ZrN (NiAs type): finding the right strain along [1-100] under uniaxial stress for a target density

Here's the question. At what strain along [1-100] under uniaxial stress does the density of ZrN (NiAs type) reach 7.21 g/cm³, within 0.01 g/cm³? We answer it with SevenNet-l3i5 calculations in SevenNet. The choices are -3, -2, -1 and 0 %. Those are the only settings we can run.

First run: 0 %. Result: 7.11 g/cm³. So far the value is too low. We know that stretching a crystal usually lowers its density. So the next setting is −2 %. It gives 7.17 g/cm³. Draw a straight line through the last two runs. It hits the target at about −3.3 %. The nearest setting we can use is −3 %. There we get 7.21 g/cm³. This one is within the tolerance. So we are finished. It took three runs.

To sum up, here are all the runs in the order we made them.

<table>
<tr><th>strain (%)</th><th>density (g/cm³)</th></tr>
<tr><td>0</td><td>7.11</td></tr>
<tr><td>−2</td><td>7.17</td></tr>
<tr><td>−3</td><td>7.21</td></tr>
</table>